## Tuning the formation energy of TaCr2 (P6_3/mmc) by share of Ta replaced by Nb

Calculations with r2SCAN, performed in the unnamed code, are used to determine the share of Ta replaced by Nb at which the formation energy of TaCr2 (P6_3/mmc) equals 0.067 eV/atom to within 0.005 eV/atom. Calculations are available only at the following settings: 0, 25, 50, 75 and 100 %.

The initial setting is 50 %. This gives 0.119 eV/atom.

The result lies above the target. To establish which way to proceed, the calculation is repeated at 0 %, with the result 0.070 eV/atom. This agrees with the target of 0.067 eV/atom within the tolerance, and the search ends after two runs.